Target: a strain normal to the plane of −0.53 % for NbN (NiAs type), to within 0.06 %, by varying the biaxial strain in the (0001) plane. Calculations were done with PBEsol in VASP. We can carry out calculations at -1, -0.5, +0.5 and +1 %, and at no other settings.

Starting at +0.5 %, we obtain −0.27 %.

A crystal that is stretched in a plane usually gets thinner across it, as is well established. With the value too high, the search moves to +1 % and obtains −0.54 %.

Close enough to −0.53 %, so the search is complete.

An interpolation puts exactly −0.53 % at about +0.981 %.